Biaxial strain in the (0001) plane and the density of states near the Fermi level of ZrReTeS3 (P3m1)

We search for the biaxial strain in the (0001) plane that brings the density of states near the Fermi level of ZrReTeS3 (P3m1) to 0.95 states/eV per atom within 0.01 states/eV per atom, using optB88-vdW in VASP. A prior PBE+D3(BJ) relaxation fixes the structures used here. The setup permits calculations at -1.2, 0, +1.2 and +2.4 % and at no other settings.

At 0 %, the first run yields 0.89 states/eV per atom.

With the value too low and only one run done, we test -1.2 % to find the direction. It returns 0.94 states/eV per atom.

This is close enough to 0.95 states/eV per atom to meet the tolerance, so no further runs follow.